Picking a crystal with a given ionisation energy from films that contain gallium

Which of these 10 films that contain gallium reaches an ionisation energy of 5.54 eV (within 0.08 eV)? We check one candidate after another with PBE calculations in Quantum ESPRESSO 7.5.

The table below lists the band gap for each candidate, as found in earlier calculations.

| candidate | crystal structure | film | band gap (eV) |
|---|---|---|---|
| AlGa5P6(010) | Cm | 5.8 Å | 0.52 |
| Ga2O3(001) | C2/m | 11.4 Å | 1.03 |
| Ga2Ge2O7(001) | C2/c | 13.9 Å | 2.72 |
| Ga3In2P5(100) | Imm2 | 8.0 Å | 1.43 |
| Al5GaN6(10-10) | P31m | 14.1 Å | 2.90 |
| GaInBi2(11-20) | P3m1 | 9.4 Å | 0.43 |
| Ga3AlN4(010) | Cm | 4.8 Å | 1.39 |
| Al2Ga3Sb3As2(11-20) | R3m | 6.4 Å | 0.20 |
| Ga6AsP5(100) | C2 | 11.8 Å | 1.10 |
| AlGaInN3(11-20) | P3m1 | 6.6 Å | 1.09 |

In earlier results for films that contain gallium, the crystals with a higher ionisation energy were mostly the ones with a larger band gap, so we use the band gap to guide the search.

We start with Ga2Ge2O7(001), which gives 7.34 eV.

That is too high. The next candidate, Ga2O3(001), has a smaller band gap (1.03 eV) and gives 6.78 eV.

That is too high, so we pick a crystal with a smaller band gap next: GaInBi2(11-20), whose band gap is 0.43 eV. It gives 4.34 eV.

A linear estimate based on the last two results lands at a band gap of about 0.73 eV. The nearest remaining candidate, AlGa5P6(010) (0.52 eV), gives 5.53 eV.

This is close enough to the target of 5.54 eV, so the search ends with this crystal after four runs.